For BaIBr (half-Heusler), the minimum direct gap depends on the pressure. Runs with PBE in FLEUR are used to find where it equals 4.094 eV, within 0.009 eV. The structures used here come from an earlier relaxation with PBEsol. Calculations can be run only at the settings 0, 2, 4 and 8 GPa.

The first run, at 4 GPa, gives 4.053 eV. The value falls short of the target. To learn the direction, we try 2 GPa, which gives 4.100 eV. The result falls within the tolerance around the target. The search is complete after two runs.